We want the biaxial strain in the (010) plane at which Ti2VSi3 (Amm2) has a strain normal to the plane of 0.50 %, give or take 0.10 %. The runs below use PBEsol in ABINIT 10.8.3. The choice is limited to -1, -0.5, +0.5 and +1 %, so any answer has to be one of those.

I started at -1 %, which gives 1.00 %. At this point the result is too high. The physics helps here: a crystal that is stretched in a plane usually gets thinner across it. So -0.5 % is the sensible next step, and it returns 0.50 %. The result is within the tolerance around the target, which ends the search after two runs.